**Dependence of the density of ZnGeO2 (C2/m) on the pressure**

At what pressure does the density of ZnGeO2 (C2/m) come to 6.080 g/cm³, within 0.020 g/cm³? To find out, calculations were run with optB88-vdW in CP2K. Calculations are available only at the settings 0, 1.5, 3, 4.5 and 6 GPa.

The first run, at 0 GPa, gives 5.670 g/cm³. It is established that pressure raises the density. Since the value so far is too low, the search moved to 3 GPa, where the calculation gave 5.902 g/cm³. A straight line through the last two runs reaches the target at about 5.3 GPa. The nearest available setting is 6 GPa, which gives 6.078 g/cm³. The result falls within the tolerance, which ends the search after three runs.